The aim is to find, among 10 crystals of space group P6_3mc, one with a minimum direct gap of 5.054 eV (tolerance 0.100 eV). Each candidate is calculated in turn with HSE06@PBE in GPAW 26.7.0. Before these calculations, all crystal structures were relaxed with PBE. The mean atomic mass of each candidate is already known:

```
candidate  mean atomic mass (u)
H4NF                       6.17
Zn2SnO3                   49.58
K6CdTe4                   77.95
MgS                       28.18
NbGaC2                    46.66
MgO                       20.15
Cd2HgS3                   86.93
K6ZnTe4                   73.67
MgSe                      51.64
MgTe                      75.95
```

Previous results for crystals of space group P6_3mc say that a higher mean atomic mass mostly means a smaller minimum direct gap, at least within this group. The search relies on that.

The calculated minimum direct gap of Zn2SnO3, the first candidate, is 1.404 eV. Below target, so the next candidate has a lower mean atomic mass: H4NF at 6.17 u. It gives 8.233 eV. A linear estimate through the last two runs gives about 26.38 u in mean atomic mass. The closest candidate not yet run is MgS, at 28.18 u. It gives 4.377 eV. Fitting a line through the last two results gives a mean atomic mass of roughly 24.32 u. Of the remaining crystals, MgO comes closest with 20.15 u, and gives 5.060 eV. This crystal meets the target within the tolerance. Total: four runs.